I looked for a crystal among 10 crystals of space group P4/mmm with a maximum zone-centre phonon frequency without LO shift of 812.6 cm⁻¹ within 5.0 cm⁻¹, calculating one candidate at a time with SevenNet-l3i5+D3(BJ) in SevenNet. Below is the mean nearest-neighbour distance of each candidate, taken from earlier calculations.

```
candidate,mean nearest-neighbour distance (Å)
NaLaSn2O6,2.18
Sr2NbAlO6,2.09
RbN3,1.66
SrCaSn2O6,2.20
LaLuAl2O6,2.00
NaScSn2O6,2.15
Ba2SrZr3O9,2.27
Ca2TiSiO6,1.97
TaAlPb2O6,2.10
TiSnPb2O6,2.14
```

In earlier results for crystals of space group P4/mmm, the maximum zone-centre phonon frequency without LO shift was mostly lower where the mean nearest-neighbour distance was larger. I took this as the guide for the search.

Ca2TiSiO6 comes first. The calculation gives 860.1 cm⁻¹. The value is too high, so a larger mean nearest-neighbour distance is needed. LaLuAl2O6, at 2.00 Å, gives 847.0 cm⁻¹. Too high. I moved to a larger mean nearest-neighbour distance with Sr2NbAlO6 (2.09 Å), which gives 758.7 cm⁻¹. After three runs, I have stopped the search with nothing found. The results and the search rule put the mean nearest-neighbour distance of the wanted crystal between 2.00 Å and 2.09 Å, with 812.6 cm⁻¹ as the aim, but no candidate left untried lies in that interval. The closest was LaLuAl2O6, with 847.0 cm⁻¹.